Question: at which pressure does the band gap of CF4 (C2/c) reach 12.56 eV, within 0.06 eV? Calculations with HSE06+D3 in VASP are used to find out. Calculations are limited to 0, 2, 4, 6 and 8 GPa.

First run at 0 GPa: 11.85 eV.

Too low on the first run, which already used an extreme setting. The remaining choices all lie on one side. Trying 2 GPa: 12.30 eV.

A straight line through the last two runs reaches the target at about 3.2 GPa. The nearest available setting is 4 GPa, which gives 12.58 eV.

That is within the tolerance of the target, so the search stops here.